The question is which of 13 chlorine-doped crystals reaches a change in volume per atom of 1.304 %, with a tolerance of 0.200 %. PBEsol calculations in VASP test one candidate at a time. Each candidate's distance to the site's neighbours is known from earlier calculations and appears in the following table.

```
candidate	crystal structure	defect	mean distance to neighbours (Å)
In2Fe2SeC	P4mm	Cl-doped, cell of 24 atoms	2.2262
GaSb	zinc blende	Cl-doped, cell of 32 atoms	2.7059
MgZnSe2	P3m1	Cl-doped, cell of 36 atoms	2.6671
SiGeN2O	Cm	Cl-doped, cell of 30 atoms	2.2480
Zn3CdTeS3	P3m1	Cl-doped, cell of 32 atoms	2.6804
Zn3SeS2	P3m1	Cl-doped, cell of 24 atoms	2.5429
Zr3CN2	I4/mmm	Cl-doped, cell of 30 atoms	2.5354
FeF3	R-3c	Cl-doped, cell of 32 atoms	2.2761
MgTe	wurtzite	Cl-doped, cell of 36 atoms	2.6762
Si2N2O	Cmc2_1	Cl-doped, cell of 30 atoms	2.2119
PbS	rock salt	Cl-doped, cell of 32 atoms	3.0626
Ba3Zr2O7	I4/mmm	Cl-doped, cell of 24 atoms	2.4363
Zn4Be2Se3S3	Cm	Cl-doped, cell of 36 atoms	2.4563
```

Within chlorine-doped crystals, distance to the site's neighbours and change in volume per atom mostly move in opposite directions in earlier results, with a larger distance to the site's neighbours giving a smaller change in volume per atom. This guides which candidate comes next.

Calculated first, Cl-doped Zn3CdTeS3 gives a change in volume per atom of 0.282 %.

That lies below the target. Choosing a smaller distance to the site's neighbours leads to Cl-doped Zn3SeS2, at 2.5429 Å, which gives 2.921 %.

Linear estimate from the last two results: a distance to the site's neighbours of about 2.6272 Å. The closest remaining candidate is Cl-doped MgZnSe2, at 2.6671 Å, giving 1.401 %.

This crystal meets the target within the tolerance, which ends the search.